Using PBEsol in VASP, I searched for the biaxial strain in the (001) plane at which TiNbV2O8 (Cmmm) has a density of 5.02 g/cm³, within 0.01 g/cm³. Calculations are possible at -1.5, -1, -0.5 and 0 % only, and at no other setting.

The first run, at 0 %, gives 4.93 g/cm³.

The current value is too low. From physics, stretching a crystal usually lowers its density. The next setting is therefore -1 %, and there the value is 4.99 g/cm³.

Drawing a straight line through the last two points puts the target at about -1.50 %. At -1.5 %, the closest available setting, the result is 5.02 g/cm³.

With this result the search is finished, after three runs in total.